Among 10 crystals of space group Amm2, we look for a mean nearest-neighbour distance of 2.4420 Å, within 0.0070 Å, and run MACE-MPA-0+D3(BJ) in MACE on one candidate at a time.

Each candidate comes with a known mean atomic mass, listed below.

```
candidate	mean atomic mass (u)
KScTi2O6	27.6
PbZrO3	69.3
Li2NbBiO6	41.2
KScHf2O6	53.7
ZnSnO3	46.4
MgSiP2O8	20.2
KScZr2O6	36.2
CaZn3O4	37.5
NaGa2AgBr8	75.8
HfTiPb2O6	73.7
```

The choice follows a trend in earlier results for crystals of space group Amm2: a higher mean atomic mass usually comes with a larger mean nearest-neighbour distance.

Our first calculation, on PbZrO3, returns 2.1162 Å. Too low. The next candidate, NaGa2AgBr8, has a higher mean atomic mass (75.8 u) and yields 2.4426 Å. It is the crystal the search is after, so no further candidate is checked.